Our question concerns AlCo (CsCl type): what pressure brings its mean nearest-neighbour distance to 2.401 Å, give or take 0.002 Å? To find out, we run PBEsol calculations in VASP 6.6.1. You are limited to the settings 0, 3, 6, 9 and 12 GPa, and no runs can be made at values in between.

Our first run is at 0 GPa, and it comes out at 2.444 Å. Since the value is too high and pressure usually brings the atoms closer together, there is no need to test settings on the other side. The next run, at 3 GPa, produces 2.432 Å. If we draw a straight line through the two most recent results, it meets the target near 10.8 GPa. We therefore run at 12 GPa, the closest setting we can use, and get 2.400 Å. This meets the target of 2.401 Å within the tolerance, and the search is complete.

Here are all the runs from this section, listed in the order they were carried out.

| pressure (GPa) | mean nearest-neighbour distance (Å) |
|---|---|
| 0 | 2.444 |
| 3 | 2.432 |
| 12 | 2.400 |